Here the pressure serves as the setting to be tuned. The goal is a change in volume per atom of -4.605 % for ScTaSb2Cl2 (P2/m), within 0.400 %, as calculated with PBE+D3(BJ) in the unnamed code. The search is restricted to 2, 4, 6 and 8 GPa, since runs are possible at these settings alone.

Starting at 6 GPa, the calculation returns -10.309 %. The result lies below the target. To find the direction, a second run follows at 4 GPa, giving -7.671 %. A straight line through the last two runs reaches the target at about 1.7 GPa. The nearest available setting is 2 GPa, which gives -4.424 %. With this result, the target of -4.605 % is met within the tolerance. The search is complete.